Which of 12 crystals that contain yttrium has a band gap of 1.364 eV, within 0.200 eV? We calculate the band gap for one candidate at a time, with r2SCAN in VASP. Before these calculations, all structures had been relaxed with PBE. The table gives the known mean atomic mass of each candidate.

| candidate | structure | mean atomic mass (u) |
|---|---|---|
| LiYHf2O6 | P4/mmm | 54.88 |
| YAl4BN6 | P3m1 | 24.31 |
| YTiSi | P4/nmm | 54.95 |
| Y2SiGeO7 | Cm | 35.50 |
| YSc2AlN4 | I4/mmm | 32.73 |
| LaYNi2O6 | P4/mmm | 44.12 |
| YAgSe2 | P3m1 | 88.68 |
| YAlO3 | Cm | 32.78 |
| KYPt2Bi2 | Pmm2 | 156.02 |
| YGaBN3 | P3m1 | 35.24 |
| YGa2Pt2 | I4/mmm | 123.70 |
| YH3O3 | P6_3/m | 19.99 |

Earlier results hold a useful hint for crystals that contain yttrium. Those with a higher mean atomic mass tend to have a smaller band gap. So the mean atomic mass guides the search.

First we calculate YH3O3. Its band gap is 4.310 eV. The result is too high. A crystal with a higher mean atomic mass should help. We choose YAgSe2, at 88.68 u, and get 1.225 eV. The result is close enough to 1.364 eV, and the search stops here.